The task is to find, among 13 crystals of two elements, one with a linear thermal expansion coefficient at 300 K of 3.4 ×10⁻⁶/K ± 0.4 ×10⁻⁶/K. The candidates are calculated one after another with LDA in Quantum ESPRESSO 7.5.

Earlier calculations give the following values of Debye temperature for the candidates.

| candidate | structure | elastic Debye temperature (K) |
|---|---|---|
| ZrB2 | P6/mmm | 958.3 |
| AlN | wurtzite | 929.7 |
| BaS | rock salt | 260.1 |
| CaTe | rock salt | 260.8 |
| AlSb | zinc blende | 286.3 |
| LaH2 | fluorite | 335.7 |
| GeC | zinc blende | 740.8 |
| BAs | zinc blende | 687.8 |
| TiN | rock salt | 964.1 |
| ZnS | zinc blende | 366.6 |
| AlRh | CsCl type | 499.1 |
| BaF2 | fluorite | 287.4 |
| LaP | rock salt | 331.4 |

For crystals of two elements, earlier results suggest that a higher Debye temperature usually comes with a smaller linear thermal expansion coefficient at 300 K, so the choice follows that trend.

For AlSb, chosen first, the result is 3.9 ×10⁻⁶/K.

The last value is too high. Choosing a higher Debye temperature leads to LaH2, with a Debye temperature of 335.7 K, which gives 4.7 ×10⁻⁶/K.

The rule of thumb fails for LaH2, whose result moved away from the target. The Debye temperature is a guide, not a complete description, and further candidates are needed. A candidate with a higher Debye temperature should bring the value down. The next one is AlRh, whose Debye temperature is 499.1 K, and it gives 8.3 ×10⁻⁶/K.

The result for AlRh does not follow the rule of thumb, since it is further from the target. The Debye temperature is only part of the picture, and the search goes on. A candidate with a higher Debye temperature should bring the value down. The next one is GeC, whose Debye temperature is 740.8 K, and it gives 3.3 ×10⁻⁶/K.

This crystal is the one sought, and the search ends.